Finding the pressure that gives GaIn3Cu4O8 (P2/m) a chosen mean nearest-neighbour distance

The question is this. At what pressure does the mean nearest-neighbour distance of GaIn3Cu4O8 (P2/m) reach 1.8834 Å, within 0.0020 Å? We answer it with PBEsol calculations in VASP 6.6.1. Bear in mind that the runs are limited to 0, 3, 6 and 12 GPa.

A first calculation at 12 GPa gives 1.8687 Å.

The current value is too low. It is known that pressure usually brings the atoms closer together. This points towards 6 GPa, which gives 1.8846 Å.

At 6 GPa the result, 1.8846 Å, is on target. We stop here, after two runs.